For Sc2O3 (R-3c), the question is which share of Sc replaced by Al gives a lattice parameter a of 4.786 Å, to within 0.030 Å. It is answered with PBEsol calculations in the unnamed plane-wave code. Only the following settings can be calculated: 0, 25, 50, 75 and 100 %.

The first run, at 50 %, gives 5.064 Å. This lies above the target, and one point gives no direction. A second run at 25 % returns 5.185 Å. That moved away from the target. Going the other way, to 100 %, gives 4.774 Å. The result is close enough to the target, and no further runs are needed. Interpolation between the runs puts exactly 4.786 Å at about 97.9 %.